To find a crystal with an elastic constant C13 of 142.61 GPa, within 5.00 GPa, among 14 crystals of space group P-3m1 that contain oxygen, we calculate the elastic constant C13 of the candidates one by one, with PBE in VASP. The table below gives the mean nearest-neighbour distance of the candidates, as found in earlier calculations.

```
candidate,mean nearest-neighbour distance (Å)
CsAu3O2,2.355
ScGa2InO6,2.005
NaLiNb2O4,2.172
BaSr2Ti3O9,2.145
La2O3,2.443
Y2O3,2.280
LuScAl2O6,1.934
Mg3SeO2,2.305
GaInCu2O4,1.927
NaAu3O2,2.310
RbAu3O2,2.341
Sc2GaInO6,2.086
Mg3SO2,2.263
Ba2SrO3,2.723
```

For crystals of space group P-3m1 that contain oxygen, earlier results suggest that where the mean nearest-neighbour distance is larger, the elastic constant C13 is mostly lower. That points us toward the next candidate.

We start with La2O3, which gives 77.97 GPa. We are below the target, so we move to a smaller mean nearest-neighbour distance and take BaSr2Ti3O9 (2.145 Å). The result is 91.91 GPa. Since the value is too low, we pick a candidate with a smaller mean nearest-neighbour distance. That is LuScAl2O6, at 1.934 Å, which yields 143.33 GPa. This is the crystal we were looking for, and the search ends here.